The goal is the biaxial strain in the (001) plane at which Ti2Al2RhRu3 (P4/mmm) has a density of 8.4 g/cm³, to within 0.1 g/cm³. Runs use PBE in VASP. The calculations can be run at -2, -1, 0, +1 and +2 % and at no other settings.

A first run at -1 % yields 8.2 g/cm³. The value so far is too low. Since stretching a crystal usually lowers its density, the next setting is -2 %, which gives 8.4 g/cm³. The result lies within the tolerance, and the search ends after two runs.